Selecting among crystals of space group P-3m1 by their density

Using SevenNet-l3i5 in SevenNet 0.13.0, we went through 12 crystals of space group P-3m1 one candidate at a time, looking for one with a density of 7.5 g/cm³, within 0.2 g/cm³. The table below gives the mean atomic mass of each candidate, which is known beforehand.

```
candidate   mean atomic mass (u)
AlGaIn2O4                   48.8
ScTaInC                     88.2
Al3Ni2                      39.7
Ti3Ni2                      52.2
Cu2SiSnO4                   42.2
Rb2ZnCoCl6                  50.8
MnNi9Pt2                    81.1
Mn9AgIr2N3                  68.6
Sc2GaInO6                   37.0
Sr3Zr2NbO9                  45.5
Gd8Se3SO8                   82.7
Rb2ZnCuCl6                  51.3
```

We are guided by earlier results for crystals of space group P-3m1, in which a higher mean atomic mass mostly came with a higher density.

1. The search starts with AlGaIn2O4, which gives 6.3 g/cm³.
2. The result falls short of the target, which points to a higher mean atomic mass. We therefore take Rb2ZnCuCl6 (51.3 u) and obtain 3.2 g/cm³.
3. The rule of thumb fails for Rb2ZnCuCl6, whose result moved away from the target. The mean atomic mass is clearly not all that counts, but we keep going. To bring the result up, we pick a crystal with a higher mean atomic mass, namely Gd8Se3SO8 (82.7 u), and obtain 7.6 g/cm³.

This meets the target of 7.5 g/cm³ within the tolerance, so the search ends with this crystal.